Question: at which biaxial strain in the (0001) plane does the strain normal to the plane of Nb3WTeSe7 (P3m1) reach 0.3 %, within 0.1 %? I answer it with PBE+D3(BJ) calculations in VASP. My calculations are restricted to -1.5, -0.75, +0.75 and +1.5 %, so the answer has to come from those runs.

First run at -1.5 %: 0.6 %.

A crystal that is stretched in a plane usually gets thinner across it. With the current value too high, that points me to -0.75 %, and the run there gives 0.2 %. This is close enough to 0.3 %, and the search ends.